### Finding a crystal with a chosen density among crystals of the Cu3Au type

The question here is which of 11 crystals of the Cu3Au type has a density of 14.61 g/cm³, within 0.70 g/cm³. We calculate the density for one candidate at a time, using LDA in VASP. We start from the known mean atomic mass of each candidate, listed here.

```json
[
  {"candidate": "Pt3Tc", "mean atomic mass (u)": 171},
  {"candidate": "AlCu3", "mean atomic mass (u)": 54},
  {"candidate": "Ca3Mg", "mean atomic mass (u)": 36},
  {"candidate": "Ca3Lu", "mean atomic mass (u)": 74},
  {"candidate": "ScIn3", "mean atomic mass (u)": 97},
  {"candidate": "Pt3Bi", "mean atomic mass (u)": 199},
  {"candidate": "NaCa3", "mean atomic mass (u)": 36},
  {"candidate": "Ti3Nb", "mean atomic mass (u)": 59},
  {"candidate": "Li3Zn", "mean atomic mass (u)": 22},
  {"candidate": "Mg3Hf", "mean atomic mass (u)": 63},
  {"candidate": "RhIr3", "mean atomic mass (u)": 170}
]
```

In crystals of the Cu3Au type, as earlier results show, the density is mostly higher when the mean atomic mass is higher. This served as our guide in the search.

The first candidate is Ca3Lu, and its density comes out as 3.57 g/cm³. Too low, so we move to a higher mean atomic mass. The candidate RhIr3 has 170 u and gives 20.49 g/cm³. Since the value is too high, the next choice is ScIn3, with a lower mean atomic mass of 97 u. Its result is 7.63 g/cm³. It is worth recording how this search ended. The runs completed so far, read alongside the search rule, indicate that the crystal we are looking for should have a mean atomic mass between 97 u and 170 u. None of the remaining candidates lies in that window, so the search closes without a result. Of the crystals computed, RhIr3 came closest, with 20.49 g/cm³.